### Selection of a crystal with a given formation energy from crystals that contain zinc

Using VASP and PBEsol, the formation energy is calculated for candidates from a set of 10 crystals that contain zinc, one at a time, until a value within 0.050 eV/atom of -0.410 eV/atom is found.

The mean nearest-neighbour distance of each candidate, known from earlier calculations, is listed below.

```json
[
  {"candidate": "VZnCu2S4 (I-4)", "mean nearest-neighbour distance (Å)": 2.2466},
  {"candidate": "NaScZn4As4 (P2/m)", "mean nearest-neighbour distance (Å)": 2.5410},
  {"candidate": "Li3Zn2 (R-3m)", "mean nearest-neighbour distance (Å)": 2.6173},
  {"candidate": "Zn2CdHgS4 (Cm)", "mean nearest-neighbour distance (Å)": 2.3729},
  {"candidate": "ZnSnO3 (Amm2)", "mean nearest-neighbour distance (Å)": 1.9709},
  {"candidate": "ZnGaSb (half-Heusler)", "mean nearest-neighbour distance (Å)": 2.8046},
  {"candidate": "ZnAl4CdO8 (Cm)", "mean nearest-neighbour distance (Å)": 1.9118},
  {"candidate": "ZnAg (WC type)", "mean nearest-neighbour distance (Å)": 2.7292},
  {"candidate": "ZnPbSeS (Pmm2)", "mean nearest-neighbour distance (Å)": 2.5554},
  {"candidate": "Zn3Pd3GeSn (Pm)", "mean nearest-neighbour distance (Å)": 2.6554}
]
```

For crystals that contain zinc, earlier results indicate that mean nearest-neighbour distance and formation energy mostly rise together: a larger mean nearest-neighbour distance goes with a higher formation energy. This relation is used to select candidates. The first candidate is ZnSnO3. Its formation energy is -1.367 eV/atom. Below target. Selecting a larger mean nearest-neighbour distance: Zn2CdHgS4, mean nearest-neighbour distance 2.3729 Å, result -0.572 eV/atom. A straight line through the last two results puts the target at a mean nearest-neighbour distance of about 2.4548 Å. Of the remaining candidates, NaScZn4As4 (2.5410 Å) comes nearest. It gives -0.455 eV/atom. NaScZn4As4 meets the target with -0.455 eV/atom. The search required three runs.